For InBi (P4/nmm), the strain along [001] under uniaxial stress is varied until the uniaxial stress equals 0.6 GPa within 0.1 GPa. All runs use PBE+D3(BJ) in CP2K 2026.2. Runs can be performed at the following settings only: -2.4, -1.2, +1.2 and +2.4 %.

The first run is made at -1.2 %. Result: -0.4 GPa. So far the result is too low. It is known that more stretching needs more tensile stress. The next setting was therefore +2.4 %, which gave 0.6 GPa. With this, the target of 0.6 GPa is matched within the tolerance. The search ends here.